Crystals of space group R-3c that contain oxygen screened for a target lattice parameter a

From a set of 14 crystals of space group R-3c that contain oxygen, a crystal with a lattice parameter a of 5.02 Å (tolerance 0.03 Å) is sought. The calculations are carried out with LDA in GPAW, for one candidate at a time. The values of the mean atomic mass, known beforehand for all candidates, are given in the table below.

```
candidate  mean atomic mass (u)
Fe2O3                     31.94
Ga2O3                     37.49
Cr2O3                     30.40
MgCO3                     16.86
CaCO3                     20.02
MgSiO3                    20.08
AlGaO3                    28.94
MgGeO3                    28.99
AlBiO3                    56.79
Al2O3                     20.39
LaCoO3                    49.17
LuBO3                     46.76
YCoO3                     39.17
AlInO3                    37.96
```

Earlier results for crystals of space group R-3c that contain oxygen show that those with a higher mean atomic mass mostly have a larger lattice parameter a. This trend guides the choice of the next candidate. For the first candidate, AlGaO3, the calculation yields 4.95 Å. This lies below the target. With its higher mean atomic mass of 31.94 u, Fe2O3 is calculated next and gives 4.66 Å. The calculation for Fe2O3 does not follow the rule of thumb, as the result moves away from the target. Other factors besides the mean atomic mass therefore play a part, and further candidates are examined. With the value too low, LaCoO3 is chosen next for its higher mean atomic mass of 49.17 u. The calculation returns 5.36 Å. The straight line defined by the last two results meets the target at a mean atomic mass of approximately 40.80 u. The next calculation is therefore for YCoO3, whose mean atomic mass of 39.17 u is the closest available, and it gives 5.29 Å. That is too high, so the next candidate has a lower mean atomic mass: Ga2O3, at 37.49 u. It gives 5.00 Å. The deviation from the target is within the tolerance, which identifies this crystal as the one sought.